Calculations with rigid-ion Morse in LAMMPS were used to find the pressure at which BaCa2Ti3O9 (Cmmm) attains a change in volume per atom of -1.62 %, within 0.10 %. Calculations can be performed only at the following settings: 1.5, 3, 4.5 and 6 GPa.

Initially, a value of -2.44 % was obtained at 4.5 GPa.

As the value was too low and the direction of change was not yet known, a second run was made at 6 GPa. It gave -3.19 %.

According to a straight line through the two latest results, the target lies at about 2.9 GPa. At 3 GPa, the nearest possible setting, -1.67 % was obtained.

This result is within the tolerance, so the search was concluded.

In the following table, each run is listed in the order of its execution.

```
pressure (GPa)  change in volume (%)
4.5                            -2.44
6                              -3.19
3                              -1.67
```